The objective is a density of 8.718 g/cm³ for Ga2In2Bi3Sb (Pm), to within 0.010 g/cm³, by adjusting the biaxial strain in the (001) plane. Each run is a PBEsol calculation in VASP 6.6.1. Only the following settings can be evaluated: -3.6, -2.4, -1.2 and 0 %.

The starting point is 0 %. The result there is 8.592 g/cm³. At this stage the result is too low. It is known that stretching a crystal usually lowers its density. The search therefore moves to -2.4 %, where the value is 8.722 g/cm³. This satisfies the tolerance, and the search is concluded.